Among 13 crystals of space group R3m, one is sought whose elastic constant C13 equals 18.48 GPa to within 3.00 GPa. Calculations with PET-OMat-S in UPET 0.3.1 are made for a single candidate at a time.

The candidates and their mean nearest-neighbour distance, as obtained in earlier calculations, are tabulated below.

```
candidate     mean nearest-neighbour distance (Å)
Al2Ga3Sb2As3                                 2.53
Li3GaIn                                      2.75
FeCoNiPd                                     2.51
GaB4PN4                                      1.63
Mn2NiAuPb2                                   2.62
HfFe2MoSb2                                   2.50
Cd5TeSe2S2                                   2.64
MgCd3SeS3                                    2.55
In5SbAs3P                                    2.67
GaBAsN                                       1.81
Be2Cd3S5                                     2.29
TaMoN                                        2.16
SiSn2Pb                                      2.72
```

The choice is guided by earlier results for crystals of space group R3m, in which a larger mean nearest-neighbour distance usually accompanies a lower elastic constant C13.

The search starts with Cd5TeSe2S2, which gives 30.67 GPa. The result lies above the target. The next choice, Li3GaIn, has a larger mean nearest-neighbour distance of 2.75 Å and gives 7.44 GPa. Linear estimate from the last two results: mean nearest-neighbour distance about 2.70 Å. Closest remaining candidate: SiSn2Pb, at 2.72 Å. Result: 18.68 GPa. At 18.68 GPa, SiSn2Pb satisfies the target of 18.48 GPa, so the search is complete after three runs.